### Setting the volume per atom of Ti (bcc) by variation of pressure

For Ti (bcc), the pressure was sought at which the volume per atom equalled 15.248 Å³ to within 0.080 Å³. The volume per atom was calculated with EAM using LAMMPS 22 Jul 2025. Only the settings 0, 5, 10 and 20 GPa were accessible to the calculations.

The first run, at 0 GPa, gave 16.810 Å³. The current value was too high, and because pressure lowers the volume per atom, the search turned to the side this implied. At 5 GPa the result was 16.306 Å³. The last two results, joined by a straight line, pointed to roughly 15.5 GPa. Since 20 GPa was the nearest available setting, the run was made there, giving 15.194 Å³. This met the target of 15.248 Å³ within the tolerance, and no further runs were made.

The runs described above are listed below in the order in which they were made.

| pressure (GPa) | volume per atom (Å³) |
|---|---|
| 0 | 16.810 |
| 5 | 16.306 |
| 20 | 15.194 |